I searched 11 crystals of three elements for a band gap of 0.63 eV, with a tolerance of 0.10 eV, calculating one candidate at a time with PBE in GPAW 26.7.0. I took the crystal structures from an earlier relaxation with PBEsol and did not relax them again.

The mean atomic mass is already known for every candidate, as listed below.

```
candidate	structure	mean atomic mass (u)
GaIn2P3	P3m1	65.38
TiNb3N4	Pm-3m	47.83
Ni2AgAu	Pmm2	105.56
Zn3Te2Se	I4/mmm	88.39
NaZnF3	Pnma	29.07
Ni2PCl	P3m1	45.95
TaBO4	I4_1/amd	42.63
Si3Ge3N8	Pm	29.59
Zr3TiO8	P-4m2	37.46
CuScO2	P6_3/mmc	35.12
Si4Ge3Sn	P3m1	56.12
```

For crystals of three elements, earlier results show that those with a higher mean atomic mass mostly have a smaller band gap, so I used that to guide the choice.

The first candidate is Ni2AgAu, and its band gap comes out as 0.00 eV. To bring the value up, GaIn2P3 is chosen for its lower mean atomic mass (65.38 u). Result: 0.63 eV. This crystal is the one I was searching for.